CaS (rock salt): setting mean nearest-neighbour distance by biaxial strain in the (111) plane

Target for CaS (rock salt): mean nearest-neighbour distance of 2.858 Å, tolerance 0.002 Å. The setting varied is biaxial strain in the (111) plane. Calculations use r2SCAN in VASP. Runs are possible only at -0.8, 0, +0.8 and +1.6 %.

Run 1: 0 %, result 2.852 Å.

Current result: too low. Because stretching a crystal usually moves its atoms apart, +0.8 % is the setting to try next. The run gives 2.862 Å. 0 % and +0.8 % are adjacent settings whose results enclose 2.858 Å. Neither is within tolerance, so the search stops without a match. +0.8 % is nearer, at 2.862 Å. By linear interpolation the target would be reached at about +0.48 %.